We search for the biaxial strain in the (100) plane that brings the density of BiVO4 (I4_1/amd) to 6.12 g/cm³ within 0.01 g/cm³, using MACE-MPA-0 in MACE. Runs are available at -1.6, -0.8, 0, +0.8 and +1.6 % and at no other setting.

We start at 0 % and obtain 6.05 g/cm³. The value so far is too low. Since stretching a crystal usually lowers its density, the search moves to -1.6 %, which gives 6.19 g/cm³. The linear estimate from the last two runs points to about -0.80 %, so we run at -0.8 %, the closest available setting. It yields 6.12 g/cm³. The result lies within the tolerance, which ends the search after three runs.

We collect all runs in the following table, in the order in which they are made.

| strain (%) | density (g/cm³) |
|---|---|
| 0 | 6.05 |
| -1.6 | 6.19 |
| -0.8 | 6.12 |